### Searching crystals of three elements for a wanted maximum zone-centre phonon frequency without LO shift

Here we search 11 crystals of three elements for a maximum zone-centre phonon frequency without LO shift of 188 cm⁻¹. The tolerance is 20 cm⁻¹. We calculate one candidate after the other with PBEsol in the unnamed plane-wave code.

Here is the volume per atom of each candidate, as found in earlier calculations.

```
candidate   structure  volume per atom (Å³)
ThGa2C           R-3m                 18.57
Sr2ZnPt           R3m                 31.98
Ni5GeAs        P4/mmm                 11.80
Mn4Co3Pd       P4/mmm                 11.94
SnPb3O          Pm-3m                 24.99
Ca3CdO4        P4/mmm                 13.35
Ga3AlAs4          R3m                 22.71
NbVN2             P-6                  9.55
Na2PbO2    P2_12_12_1                 16.68
MgTiN2           R-3m                  9.67
LuCdGe         P6_3mc                 20.42
```

Earlier results for crystals of three elements link the two properties the opposite way: a larger volume per atom mostly comes with a lower maximum zone-centre phonon frequency without LO shift. This holds for crystals of three elements, and we use it to guide the choice. The first candidate is MgTiN2. Its maximum zone-centre phonon frequency without LO shift comes out as 680 cm⁻¹. This is too high, so we go to a crystal with a larger volume per atom. That is Ga3AlAs4, with 22.71 Å³. Its result is 366 cm⁻¹. Draw a straight line through the last two results. It reaches the target near a volume per atom of 30.10 Å³. The closest remaining candidate is Sr2ZnPt (31.98 Å³), and it gives 194 cm⁻¹. That is close enough to 188 cm⁻¹. This crystal is the one we wanted.